## Finding the biaxial strain in the (11-20) plane at which SiGe6Sn (R3m) reaches a target mean nearest-neighbour distance

Calculations with PET-OMAD-S in UPET were used to determine the biaxial strain in the (11-20) plane at which SiGe6Sn (R3m) attains a mean nearest-neighbour distance of 2.4845 Å, within 0.0020 Å. Only the settings -1, 0, +1 and +2 % are accessible in the present set of runs.

A first calculation at 0 % results in 2.4573 Å. At this stage the result was too low. It is known that stretching a crystal usually moves its atoms apart, so +2 % was chosen next, giving 2.4845 Å. The result agrees with the target of 2.4845 Å within the tolerance, so the search stopped here.